We search 11 crystals with the cubic perovskite structure for a transverse speed of sound of 2.612 km/s, within 0.090 km/s, running PBEsol in VASP for one candidate at a time.

From earlier calculations, the mean nearest-neighbour distance of each candidate is already known:

\begin{tabular}{lr}
\hline
candidate & mean nearest-neighbour distance (Å) \\
\hline
NaMnH3 & 1.9996 \\
KMgH3 & 2.1521 \\
TlBiO3 & 2.2982 \\
RbNbO3 & 2.1797 \\
BaNaF3 & 2.2684 \\
CsSrF3 & 2.5687 \\
RbMnH3 & 2.1567 \\
CsCdF3 & 2.4207 \\
CsMgF3 & 2.2597 \\
SrFeO3 & 2.0548 \\
RbZnF3 & 2.2256 \\
\hline
\end{tabular}

Earlier results for crystals with the cubic perovskite structure point to a trend. A larger mean nearest-neighbour distance mostly comes with a lower transverse speed of sound, so we pick candidates accordingly. The calculation for CsSrF3, our first candidate, gives a transverse speed of sound of 2.219 km/s. That's too low, so next is a crystal with a smaller mean nearest-neighbour distance: TlBiO3, at 2.2982 Å. It gives 2.377 km/s. The result is below the target, which points to a crystal with a smaller mean nearest-neighbour distance. For CsMgF3, with a mean nearest-neighbour distance of 2.2597 Å, the value obtained is 2.906 km/s. Following a straight line through the last two points, we look for a mean nearest-neighbour distance near 2.2811 Å. That leads to BaNaF3 (2.2684 Å), with a result of 2.592 km/s. The value is within the tolerance, so the search ends with this crystal after four runs.